For NbNO (P2_1/c), the mean nearest-neighbour distance depends on the biaxial strain in the (001) plane. Runs with PBEsol in VASP 6.6.1 are used to find where it equals 2.00 Å, within 0.01 Å. The available runs are limited to -1.5, 0, +1.5 and +3 %.

The first run, at +1.5 %, gives 2.03 Å. At this stage the value is too high. Because stretching a crystal usually moves its atoms apart, the search moves to -1.5 %. The result is 1.98 Å. A linear estimate from the last two runs puts the target near -0.3 %. We run at 0 %, the closest available setting, and obtain 2.00 Å. This value is close enough to the target of 2.00 Å. No further run is needed.